The question is which of 9 crystals of space group I-4m2 has a volume per atom of 10.3 Å³, within 0.7 Å³. The volume per atom is calculated for one candidate at a time with MACE-MPA-0 in MACE.

For all candidates the mean atomic mass is known in advance:

```
candidate  mean atomic mass (u)
VMnN                         40
In5AsP4                      77
Al2InP3                      44
CO2                          15
MgHg2Te3                    135
Li2CrFeO4                    23
MgGaIn2                      81
SnSbO4                       51
RuWN                        100
```

The choice is guided by earlier results for crystals of space group I-4m2. In these, crystals with a higher mean atomic mass mostly also have a larger volume per atom. The first candidate is MgHg2Te3, and its volume per atom comes out as 36.3 Å³. Above target. The next choice is VMnN, with a lower mean atomic mass of 40 u, giving 9.9 Å³. The target is met by VMnN, with 9.9 Å³, after two runs in all.